Finding a target maximum zone-centre phonon frequency without LO shift among crystals that contain platinum

The task is to find, among 14 crystals that contain platinum, one whose maximum zone-centre phonon frequency without LO shift is 226 cm⁻¹ within 9 cm⁻¹. The maximum zone-centre phonon frequency without LO shift comes from SevenNet-0 calculations in SevenNet 0.13.0, run for one candidate at a time. Earlier calculations give the mean nearest-neighbour distance for every candidate, listed below.

| candidate | structure | mean nearest-neighbour distance (Å) |
|---|---|---|
| Fe2NiPt | P3m1 | 2.486 |
| MnFeNi5Pt | Pmmm | 2.491 |
| Co3PtSiGe | Pm | 2.348 |
| Pt2Sb3 | P6_3/mmc | 2.779 |
| Hf2NiPtGe2 | R3m | 2.538 |
| PtRhO4 | Cmmm | 1.994 |
| AuPtSn8 | C222 | 2.842 |
| Pd4PtRuSi3 | Pm | 2.444 |
| PdPt3Si2Ge2 | Pm | 2.446 |
| Fe5Ni2Pt3 | P4/mmm | 2.586 |
| In4Pt | Im-3m | 2.754 |
| Fe2NiPt3 | P2/m | 2.577 |
| Al2NiPt | I4/mmm | 2.593 |
| TiCu2Pt | F-43m | 2.624 |

Earlier results for crystals that contain platinum show that those with a larger mean nearest-neighbour distance mostly have a lower maximum zone-centre phonon frequency without LO shift. That guides the choice of the next candidate.

First up is Co3PtSiGe. Its maximum zone-centre phonon frequency without LO shift comes out at 370 cm⁻¹. Too high. The next candidate is Fe2NiPt3, whose mean nearest-neighbour distance is larger at 2.577 Å, and it gives 188 cm⁻¹. Drawing a straight line through the last two results gives a mean nearest-neighbour distance of roughly 2.529 Å. The closest remaining match is Hf2NiPtGe2 at 2.538 Å, with a result of 202 cm⁻¹. The result is below the target, so I moved to a crystal with a smaller mean nearest-neighbour distance, namely MnFeNi5Pt at 2.491 Å. It gives 265 cm⁻¹. The closest we got was 202 cm⁻¹ for Hf2NiPtGe2. Based on the computed values and the rule the search followed, the mean nearest-neighbour distance we are looking for should lie between 2.491 Å and 2.538 Å. There is no untried candidate in that range, so the search stops here.